The task is to find, among 12 crystals of two elements, a crystal with a Young's modulus of 53.8 GPa, to within 6.0 GPa. Each candidate is calculated separately with SevenNet-l3i5 in SevenNet.

We start from values found in earlier calculations. The following table gives the volume per atom for each candidate.

```json
[
  {"candidate": "Ge7Sn3 (Imm2)", "volume per atom (Å³)": 26.95},
  {"candidate": "AlAs (zinc blende)", "volume per atom (Å³)": 23.58},
  {"candidate": "Li11Co2 (I-43m)", "volume per atom (Å³)": 16.47},
  {"candidate": "Co2O3 (R-3c)", "volume per atom (Å³)": 9.11},
  {"candidate": "AgPt3 (Cu3Au type)", "volume per atom (Å³)": 16.10},
  {"candidate": "Ru2P (P-62m)", "volume per atom (Å³)": 13.47},
  {"candidate": "TaAs (I4_1md)", "volume per atom (Å³)": 17.67},
  {"candidate": "SnC (zinc blende)", "volume per atom (Å³)": 16.47},
  {"candidate": "Ca3In2 (P4/mbm)", "volume per atom (Å³)": 32.08},
  {"candidate": "Si3Sn5 (P-43m)", "volume per atom (Å³)": 29.57},
  {"candidate": "MoN (WC type)", "volume per atom (Å³)": 10.29},
  {"candidate": "TiMo (CsCl type)", "volume per atom (Å³)": 15.86}
]
```

We can make use of earlier results for crystals of two elements. In those, the volume per atom and the Young's modulus mostly move in opposite directions, so a larger volume per atom points to a lower Young's modulus.

Our first calculation is for AgPt3. The Young's modulus is 138.5 GPa.

We are above the target, so the next crystal should have a larger volume per atom. AlAs fits, with 23.58 Å³, and gives 80.5 GPa.

The last two results define a straight line. It reaches the target at a volume per atom of roughly 27.02 Å³, so we take Ge7Sn3, with 26.95 Å³. The result is 49.1 GPa.

The result lies within the tolerance, so we have found the crystal we wanted after three runs.